Goal: a density of 8.21 g/cm³, within 0.30 g/cm³, among 14 crystals of three elements. Method SevenNet-0, program SevenNet 0.13.0, one crystal per run. Mean atomic mass is available for every candidate:

| candidate | mean atomic mass (u) |
|---|---|
| Ta2NbCo9 (P-3m1) | 82.1 |
| MnRh2Ge (Heusler) | 83.3 |
| ZnBeS2 (P3m1) | 34.6 |
| Al4As3P (Cm) | 45.5 |
| Ti2AlCu (P4/mmm) | 46.6 |
| MgTiO3 (R32) | 24.0 |
| IrRuO4 (Cmmm) | 59.5 |
| CrMo3N4 (P2/m) | 49.5 |
| ZrHf3Se8 (Pmm2) | 104.9 |
| LuTaO4 (P-4m2) | 70.0 |
| GaBSb2 (P3m1) | 81.0 |
| SnPbO3 (R3c) | 74.8 |
| CuBiO2 (Immm) | 76.1 |
| SiGePb4 (P4/mmm) | 154.9 |

The choice of candidates relies on earlier results for crystals of three elements, in which a higher mean atomic mass has mostly come with a higher density.

Start with SnPbO3: 8.79 g/cm³. Above target. The next candidate, LuTaO4, has a lower mean atomic mass of 70.0 u and returns 10.42 g/cm³. LuTaO4 moved the result away from the target, against the rule of thumb. Mean atomic mass does not decide alone. Search continues. To bring the value down, Al4As3P is taken next, with a lower mean atomic mass of 45.5 u. It gives 3.31 g/cm³. Linear estimate: mean atomic mass about 62.4 u. Closest remaining candidate IrRuO4 (59.5 u): 9.07 g/cm³. Estimate by straight line: mean atomic mass ≈ 57.4 u. Next CrMo3N4 (49.5 u): 8.39 g/cm³. That meets the target of 8.21 g/cm³, so this crystal is the one looked for. Stopped after five runs.